It is to be determined which of 12 crystals that contain titanium reaches a density of 5.57 g/cm³, with a tolerance of 0.10 g/cm³. The calculations are run one candidate at a time in VASP, with r2SCAN. The table below gives the known mean atomic mass of every candidate.

| candidate | structure | mean atomic mass (u) |
|---|---|---|
| ZrTi2PdSi4 | Pmmm | 51 |
| Ti7C3N4 | I4mm | 31 |
| TiTaCuRu | P4mm | 98 |
| Sc3TiO6 | P-62m | 28 |
| ZrTi2VC4 | C2/m | 36 |
| Ba2ZrTiO6 | Cmcm | 51 |
| ZrTiAl4O10 | Amm2 | 25 |
| TiNbO4 | Cmmm | 34 |
| Ti2GaB | P6_3/mmc | 44 |
| Ti4C3O | R-3m | 30 |
| TiNbSbO6 | P-1 | 40 |
| Ti2PtMoSi4 | Pm | 62 |

For crystals that contain titanium, earlier results indicate that the density is mostly higher when the mean atomic mass is higher. This trend was applied when selecting candidates.

The search is started with TiNbSbO6. Its density is found to be 5.38 g/cm³. The result is below the target. Ti2GaB, whose mean atomic mass is higher (44 u), is calculated next, and 4.97 g/cm³ is obtained. For Ti2GaB, the value moved away from the target, contrary to the rule of thumb. The mean atomic mass is therefore not the only factor, and the search goes on. With the result below the target, ZrTi2PdSi4 is calculated next, as its mean atomic mass of 51 u is higher. This yields 5.55 g/cm³. Since the result lies within the tolerance of the target, the search among the crystals is ended here, after three runs.